This part of the report searches 12 crystals that contain calcium for one with a heat capacity at 300 K of 22.02 J/(K·mol of atoms), within 0.20 J/(K·mol of atoms), and the heat capacity at 300 K of each candidate is calculated in turn with PBEsol in VASP. The following table gives the mean atomic mass of each candidate, which was known before the search.

<table>
<tr><th>candidate</th><th>structure</th><th>mean atomic mass (u)</th></tr>
<tr><td>CaCd2As2</td><td>P-3m1</td><td>82.95</td></tr>
<tr><td>CaGa</td><td>Cmcm</td><td>54.90</td></tr>
<tr><td>CaSi2</td><td>R-3m</td><td>32.08</td></tr>
<tr><td>CaTe</td><td>rock salt</td><td>83.84</td></tr>
<tr><td>Ca3GeN</td><td>Pm-3m</td><td>41.37</td></tr>
<tr><td>CaI2</td><td>Pnnm</td><td>97.96</td></tr>
<tr><td>CaMgO2</td><td>R-3m</td><td>24.10</td></tr>
<tr><td>CaIrSi3</td><td>I4mm</td><td>63.31</td></tr>
<tr><td>SrCaBrN</td><td>P2/m</td><td>55.40</td></tr>
<tr><td>CaZnSbF</td><td>P4/nmm</td><td>61.55</td></tr>
<tr><td>Sr3CaF8</td><td>Pm-3m</td><td>37.91</td></tr>
<tr><td>CaSO4</td><td>Cmcm</td><td>22.69</td></tr>
</table>

Previous results for crystals that contain calcium reveal a tendency for a higher mean atomic mass to accompany a higher heat capacity at 300 K, and the candidates were chosen with this in mind.

The first candidate is CaTe, whose heat capacity at 300 K comes out as 24.61 J/(K·mol of atoms).

The value is above the target, so the search moves to a candidate with a lower mean atomic mass. This is SrCaBrN, whose mean atomic mass is 55.40 u, and it gives 23.58 J/(K·mol of atoms).

As this is too high, a crystal with a lower mean atomic mass was needed, so Sr3CaF8 (mean atomic mass of 37.91 u) came next and gave 23.16 J/(K·mol of atoms).

This is too high, so the next candidate should have a lower mean atomic mass: CaMgO2, with a mean atomic mass of 24.10 u, which gives 20.49 J/(K·mol of atoms).

According to a straight line through the last two results, a mean atomic mass of about 32.01 u should meet the target. The closest of the remaining crystals is CaSi2, with 32.08 u, which gives 22.35 J/(K·mol of atoms).

Over five runs, no crystal with the desired properties turned up. According to the guiding rule and the values computed along the way, the mean atomic mass of the wanted crystal ought to lie between 24.10 u and 32.08 u, but none of the remaining candidates does. The nearest value we reached was CaSi2's, at 22.35 J/(K·mol of atoms).